Target: a transverse speed of sound of 2.7 km/s, within 0.1 km/s. Candidates: 14 crystals that contain germanium. Method: PET-OMat-S in UPET, one crystal per run.

Earlier calculations give the following values of mean nearest-neighbour distance for the candidates:

```
candidate    structure  mean nearest-neighbour distance (Å)
GeSn4Te4S          R3m                               2.9721
FeCo2Ge        Heusler                               2.4836
Ge3C             P-3m1                               2.1221
Si4GeSn2C5          Cm                               1.9840
Zn3Pd3GeSn          Pm                               2.7067
Pt3SiGe           Cmcm                               2.5027
Ge7Pb             Pmm2                               2.5354
Ti2CoNiGe2      Pmn2_1                               2.4494
Si5Ge8Sn3           Cm                               2.4655
CoMoGe           P-62m                               2.4261
Zr3Co3SiGe2        P-6                               2.5430
Zn2Ru4GeSn      P4/mmm                               2.6461
SiGe5C4             Cm                               2.0204
W3MoSi7Ge         Amm2                               2.6126
```

Earlier results for crystals that contain germanium show that those with a larger mean nearest-neighbour distance mostly have a lower transverse speed of sound. We use this to guide the choice of the next candidate.

We start with Ge3C. It gives 2.9 km/s. To bring the value down toward the target, we try a larger mean nearest-neighbour distance. CoMoGe, at 2.4261 Å, gives 3.1 km/s. The result for CoMoGe moved away from the target, against the rule of thumb, so mean nearest-neighbour distance is not all that counts. The search continues. Since the value is too high, the next choice is Zr3Co3SiGe2, whose mean nearest-neighbour distance of 2.5430 Å is larger. It yields 3.1 km/s. Too high. We move to a crystal with a larger mean nearest-neighbour distance, namely Zn2Ru4GeSn (2.6461 Å), which gives 2.6 km/s. That meets the requirement, and this crystal is the one the search was after. The search took four runs.